Solution: choosing the share of Ba replaced by Sr that gives BaO2 (I4/mmm) its wanted band gap

The task is to find the share of Ba replaced by Sr at which BaO2 (I4/mmm) has a band gap of 4.32 eV, within 0.04 eV. The runs use HSE06 in the unnamed plane-wave code. The setting must be one of 0, 25, 50, 75 and 100 %, as no other runs are possible.

The first run, at 25 %, gives 3.92 eV. Too low so far. A second run at 50 %, needed to see the direction, gives 4.13 eV. Drawing a straight line through the last two results puts the target at about 73 %, so 75 % is run next and gives 4.35 eV. That result is close enough to the target of 4.32 eV, and the search stops after three runs.